### Dependence of the band gap of H3C5 (P2_1/c) on pressure

The aim is to find the pressure at which the band gap of H3C5 (P2_1/c) reaches 2.23 eV, within 0.02 eV. This is determined by calculations with MS1 in VASP 6.6.1. Before these calculations, the structures had been relaxed with HSE06+D3. Results may be obtained at 0, 2, 4 and 6 GPa, but not at intermediate or other settings.

The search begins at 0 GPa, where the result is 2.72 eV. At the limit of the range the value obtained was higher than required. The search therefore moves inward to 2 GPa, for which the calculation gives 2.52 eV. The straight line through the two most recent points crosses the target at about 4.9 GPa. A run at 4 GPa, the nearest available setting, gives 2.37 eV. Drawing a straight line through the two latest results gives about 5.9 GPa for the target. The run is made at 6 GPa, the nearest available setting, and yields 2.23 eV. This satisfies the tolerance. In total the search comprised four runs.

In order of execution, the runs were as follows.

```
pressure (GPa)  band gap (eV)
0                        2.72
2                        2.52
4                        2.37
6                        2.23
```